To find the pressure for which the lattice parameter c of Ge5C7 (P3m1) is 18.46 Å (within 0.01 Å), I ran a series of rVV10 calculations in the unnamed code. Only 0, 1, 2 and 4 GPa can be used as settings.

A first run at 1 GPa results in 18.53 Å. The value so far is too high. Since pressure usually shortens the lattice parameters, I moved to 2 GPa, which gave 18.46 Å. That is close enough to the target of 18.46 Å, and no further runs were needed.